**Selecting from crystals of two elements by maximum zone-centre phonon frequency without LO shift**

We now ask which of 15 crystals of two elements has a maximum zone-centre phonon frequency without LO shift of 513 cm⁻¹, within 30 cm⁻¹, calculating the maximum zone-centre phonon frequency without LO shift for one candidate at a time with SevenNet-0+D3(BJ) in SevenNet. We already know the mean atomic mass of all the candidates, and it is given in the following table.

```
candidate,mean atomic mass (u)
AlSe (C2/m),53.0
InTe (P6_3/mmc),121.2
Rh2O3 (R-3c),50.8
InS (P6_3/mmc),73.4
SiO2 (I4_1/amd),20.0
ZnTe (P6_422),96.5
GaN (rock salt),41.9
InSe (P6_3/mmc),96.9
Sb2S3 (R-3m),67.9
InSe (R3m),96.9
TaAs (I4_1md),127.9
Zr3N4 (I-43d),47.1
SnO2 (I4_1/amd),50.2
ZrO2 (I4_1/amd),41.1
C5Br4 (P2_1/c),42.2
```

Among crystals of two elements, a higher mean atomic mass has mostly gone together with a lower maximum zone-centre phonon frequency without LO shift in earlier results. We use this trend to decide which candidate to try next.

The first candidate is SnO2, and the calculation gives a maximum zone-centre phonon frequency without LO shift of 696 cm⁻¹.

Since the result is too high, Sb2S3 comes next. Its mean atomic mass of 67.9 u is higher. The calculation gives 299 cm⁻¹.

If we draw a straight line through the last two results, the target falls at a mean atomic mass of roughly 58.4 u. The closest remaining candidate is AlSe, at 53.0 u, which yields 443 cm⁻¹.

As the last result is too low, we pick Rh2O3, whose mean atomic mass of 50.8 u is lower, and find 517 cm⁻¹.

Since this is within the tolerance of the target, this crystal is the one we were looking for.